This search covers 14 crystals that contain germanium. The goal is a transverse speed of sound of 2.4 km/s, within 0.1 km/s. Candidates are calculated one at a time with MACE-MPA-0+D3(BJ) in MACE 0.3.16. The mean atomic mass is already known for each candidate. The table lists it.

```
candidate      structure  mean atomic mass (u)
HfCd2GeO6             R3                 57.19
HfGeO4          P2_12_12                 52.52
Ca2SiGeN4            I-4                 29.61
GeC3O8                C2                 19.72
HfGe5N4O6             Cm                 43.35
SiGeSn2O8           Cmmm                 38.84
HfIn2GeO7             Cm                 53.89
Sc2SiGeO7             Cm                 27.51
SiGe5N8             R-3m                 35.95
Hf4Ti2SiGeO16      P-4m2                 48.60
SiGeSn2O8           Cmm2                 38.84
Zr3Hf3Ge2O16          C2                 50.43
Mg2Ge3O8            C2/m                 30.35
Na2GeS3           Cmc2_1                 35.80
```

Earlier results for crystals that contain germanium show a trend. Those with a higher mean atomic mass mostly have a lower transverse speed of sound. We use this to choose the next candidate.

HfGe5N4O6 is calculated first. Its transverse speed of sound is 3.3 km/s.

The result is above the target. The next candidate should have a higher mean atomic mass. We take HfIn2GeO7, whose mean atomic mass is 53.89 u. It gives 2.5 km/s.

With 2.5 km/s, HfIn2GeO7 hits the target. The search ends after two runs.